Worked exercise: from a list of 10 point defects in crystals that contain yttrium, identify one with a maximum gap near the Fermi level of 0.460 eV, give or take 0.100 eV. The calculations use PBE in Quantum ESPRESSO and are done one by one. We begin with the distance to the site's neighbours of each candidate, known from previous calculations and set out below.

```
candidate  crystal structure                                                             defect  mean distance to neighbours (Å)
YAl3N4                  C2/m                                         Cd-doped, cell of 32 atoms                             2.37
Y3C2I                  P-3m1                                          N-doped, cell of 24 atoms                             2.54
YScGaN3                 P3m1  S-doped, −3% biaxial strain in the (0001) plane, cell of 24 atoms                             2.44
Y2TaNbO8                  C2                                                            12.5% N                             1.99
LaY2ScO6                  R3                                         Zr-doped, cell of 30 atoms                             2.18
LaYTa2O8                  P2                                          N-doped, cell of 24 atoms                             1.96
YGa6InN8               P-42m                                         Si-doped, cell of 32 atoms                             1.81
YSc2In2N5                 Cm                                          O-doped, cell of 30 atoms                             2.38
LuYSi2O7                  C2                                                            14.3% N                             1.71
YSc2N3                  Immm                                          O-doped, cell of 30 atoms                             2.37
```

In earlier results for point defects in crystals that contain yttrium, those with a larger distance to the site's neighbours have mostly had a smaller maximum gap near the Fermi level, so we choose candidates with this in mind.

The search opens with LuYSi2O7 with 14.3% N, which gives 3.357 eV. That is too high, so we turn to a crystal with a larger distance to the site's neighbours: O-doped YSc2In2N5, whose distance to the site's neighbours is 2.38 Å. It gives 1.312 eV. Too high, so a larger distance to the site's neighbours is wanted. We take N-doped Y3C2I (2.54 Å), which yields 0.328 eV. The straight line through the last pair of results reaches the target at a distance to the site's neighbours of about 2.52 Å. We therefore take S-doped YScGaN3, whose distance to the site's neighbours is 2.44 Å, and find 0.470 eV. That matches the target of 0.460 eV, so this crystal is the one sought.